**Screening of crystals that contain niobium for a target density**

Among 13 crystals that contain niobium, a crystal with a density of 8.807 g/cm³, within 0.200 g/cm³, is sought. Candidates are calculated one after the other with PBE in VASP.

For all candidates, the mean atomic mass is known in advance. The values are given in the following table.

| candidate | mean atomic mass (u) |
|---|---|
| NbSiGeC (R3m) | 51 |
| NbAlSn2O6 (P4/mmm) | 45 |
| HfNbW2O8 (C2/m) | 64 |
| Nb5SiC6 (P31m) | 47 |
| LiNbMnO4 (P4_322) | 31 |
| NbRe2 (I4/mmm) | 155 |
| Nb3O8 (Cmmm) | 37 |
| NaLiNb2S6 (R3) | 41 |
| TaNb3As4O20 (Pm) | 39 |
| NbSb2O7F (Cmmm) | 42 |
| Nb3GeO8 (P4/mmm) | 40 |
| BaCaYNbO6 (F-43m) | 46 |
| NbFeSn2O6 (P4/mmm) | 48 |

For crystals that contain niobium, it is known from earlier results that a higher mean atomic mass mostly goes with a higher density. Candidates are chosen with this in mind. A first calculation was made for TaNb3As4O20, giving 3.931 g/cm³. To bring the result up, a candidate with a higher mean atomic mass is needed. The next calculation is for HfNbW2O8, with a mean atomic mass of 64 u, and gives 8.916 g/cm³. This is the crystal that was looked for, and no further candidates are examined. In total, two runs were required.